# A target mean nearest-neighbour distance among crystals that contain arsenic

Using MACE-MPA-0 in MACE 0.3.16, the mean nearest-neighbour distance is calculated candidate by candidate until one of the 17 crystals that contain arsenic comes within 0.0300 Å of 2.3045 Å.

Known values of mean atomic mass for all candidates are listed here.

| candidate | mean atomic mass (u) |
|---|---|
| NaScMn4As4 (C2/m) | 58.74 |
| Al6Sb3As2P (P31m) | 59.00 |
| Li2PbAsN (P4/mmm) | 62.00 |
| Ti2AlAs (Imm2) | 49.41 |
| OsAsP (Pmn2_1) | 98.71 |
| Ba4BiSb2AsO12 (I4/mmm) | 63.44 |
| Ba3Zn3AsPTeO14 (P3) | 46.33 |
| Li4Mn4As3P (Amm2) | 41.94 |
| Ga3SbAs4 (P3m1) | 78.83 |
| Al5InAsN5 (P3m1) | 32.89 |
| As2O3 (P-3m1) | 39.57 |
| AlGa7Sb3As5 (Cm) | 78.43 |
| ZnCo2As (Heusler) | 64.54 |
| GaIn2As2P (Cm) | 80.03 |
| Al4Ga4AsP3N4 (R3m) | 38.17 |
| Ga2In2AsN3 (P3m1) | 60.75 |
| TaSiAs (P4/nmm) | 94.65 |

For crystals that contain arsenic, earlier results suggest that the mean nearest-neighbour distance is mostly larger where the mean atomic mass is higher. Candidates are chosen with this in mind.

The first candidate is Ga3SbAs4, and its mean nearest-neighbour distance comes out as 2.5294 Å.

With the result too high, Ga2In2AsN3 follows, having a lower mean atomic mass of 60.75 u. It gives 2.0896 Å.

A straight line through the last two results puts the target at a mean atomic mass of about 69.58 u. Of the remaining candidates, ZnCo2As comes nearest (64.54 u), and it gives 2.5091 Å.

The result exceeds the target. Moving to a lower mean atomic mass, the next candidate is Li2PbAsN (62.00 u), which gives 2.3076 Å.

This is the crystal that was looked for, so the search ends here.